**SiO2 (C222_1) and the strain along [100] under uniaxial stress needed for a target band gap**

This search asks which strain along [100] under uniaxial stress gives SiO2 (C222_1) a band gap of 6.232 eV, to within 0.005 eV. Each step is an MS-B86bl calculation in VASP. Each candidate setting must come from this list: -2, -1, 0, +1 and +2 %.

At -1 %, the calculation returns 6.272 eV. That is too high, and one run does not show which way to go, so we try -2 %. It gives 6.295 eV.

A linear estimate places the target around +0.7 %. We take the nearest setting, +1 %, and obtain 6.217 eV. Drawing a straight line through the two latest points puts the target near +0.4 %. At 0 %, the nearest setting we can use, the value is 6.242 eV. Neither 0 % nor +1 % hits the target within the tolerance, although these neighbouring settings bracket 6.232 eV. The closest result belongs to 0 %, at 6.242 eV. Drawing a straight line between the two gives an estimate of about +0.4 % for where the target lies.